I looked for the biaxial strain in the (001) plane at which the strain normal to the plane of MnNi6Pt5 (P4/mmm) comes to 2.70 %, within 0.30 %, using PET-OMat-S in UPET 0.3.1. Runs are possible only at -2, -1, +1 and +2 %.

I started at -1 %, which gives 1.39 %. The value so far is too low. Since a crystal that is stretched in a plane usually gets thinner across it, the next run was -2 %, which gave 2.76 %. That is close enough to 2.70 %, so no further runs are needed.